The aim was to find which of 13 films that contain tellurium had an ionisation energy of 5.06 eV, within 0.03 eV. The ionisation energy was calculated with PBEsol in Quantum ESPRESSO, one candidate at a time.

Before the search, the mean nearest-neighbour distance of each candidate was known from earlier calculations. The values were these.

| candidate | crystal structure | film | mean nearest-neighbour distance (Å) |
|---|---|---|---|
| Cd2Hg2Te3Se(11-20) | P3m1 | 11.3 Å | 2.72 |
| ZnBeHgTe3(010) | Cm | 4.3 Å | 2.46 |
| Cd3HgTe3Se(11-20) | R3m | 6.8 Å | 2.72 |
| BaSrTe2(110) | – | 10 Å, Sr at the surface | 3.27 |
| GeTe(11-20) | R3m | 8.3 Å | 2.77 |
| In2TeC(11-20) | R3m | 5.9 Å | 2.33 |
| CdHgTeSe(11-20) | – | 9 Å, Se at the surface | 2.67 |
| AgInTe2(11-20) | R3m | 9.2 Å | 2.74 |
| Cd3Te2Se(010) | Imm2 | 20.2 Å | 2.69 |
| Zn5Te4Se(100) | I-4 | 18.9 Å | 2.51 |
| Cd3TeSe2(10-10) | P6_3mc | 11.4 Å | 2.64 |
| Sc2GeTe3Se(100) | Imm2 | 11.4 Å | 2.68 |
| ZnCdTe2(11-20) | P3m1 | 4.4 Å | 2.61 |

In earlier results for films that contain tellurium, those with a larger mean nearest-neighbour distance had mostly shown a lower ionisation energy. The candidates were selected on this basis.

1. The search started with GeTe(11-20), for which the result was 4.63 eV.
2. This was too low, so a crystal with a smaller mean nearest-neighbour distance came next: Zn5Te4Se(100), with 2.51 Å. It gave 5.26 eV.
3. Following a straight line through the two latest results, the target lay at a mean nearest-neighbour distance of about 2.59 Å. ZnCdTe2(11-20), at 2.61 Å, was the nearest of those left and gave 5.61 eV.
4. Against the rule of thumb, the result for ZnCdTe2(11-20) lay further from the target than before. The mean nearest-neighbour distance thus did not account for everything, and the search proceeded. Since the value was above the target, the search moved to a larger mean nearest-neighbour distance with Cd2Hg2Te3Se(11-20), at 2.72 Å, which gave 5.22 eV.
5. A linear estimate from the last two results placed the target near a mean nearest-neighbour distance of 2.77 Å. The closest remaining candidate was AgInTe2(11-20), at 2.74 Å, which gave 5.04 eV.

This crystal was the one sought, and no further candidates were examined.